The aim is to find the share of Na replaced by Li at which Na3Sb (P6_3/mmc) attains a density of 2.994 g/cm³, to within 0.020 g/cm³. Calculations with PBEsol in VASP provide the answer. Runs are available at 0, 33.3, 66.7, 83.3 and 100 % and at no other settings.

At 0 %, the first calculation yields 2.733 g/cm³. The initial run, at the extreme setting, undershoots. Since nothing lies further out, the search continues inward with 33.3 %, which returns 2.804 g/cm³. We continue in the same direction to 83.3 %, since the last step did not go far enough. It gives 2.992 g/cm³. With this result inside the tolerance, the search concludes.